# Search over pressure for the density of Zr (hcp)

For Zr (hcp), the pressure is sought at which the density equals 7.16 g/cm³ to within 0.03 g/cm³. The runs are done with LDA in SIESTA. Runs are available only at 0, 2, 4 and 8 GPa.

Starting at 0 GPa gives a value of 6.92 g/cm³. So far the value was too low. The next setting, 2 GPa, lies on the side indicated by the fact that pressure raises the density. Its result was 7.05 g/cm³. A straight line through the last two runs reaches the target at about 3.7 GPa. The nearest available setting, 4 GPa, gives 7.17 g/cm³. This lies within the tolerance of the target, so the search ends.